## Finding the share of Br replaced by I at which Cs2AgBiBr6 (Fm-3m) reaches the wanted density

To see where the density of Cs2AgBiBr6 (Fm-3m) comes to 4.98 g/cm³ within 0.01 g/cm³, I varied the share of Br replaced by I and calculated each case with PET-MAD-S 1.6 in UPET. The settings available to me are 0, 33.3, 66.7, 83.3 and 100 %, and nothing in between.

At 33.3 %, the first result was 4.91 g/cm³. This was too low. To see which way the value moves, I ran 66.7 % as well and got 4.98 g/cm³. This is close enough to 4.98 g/cm³, and the search ended with that run.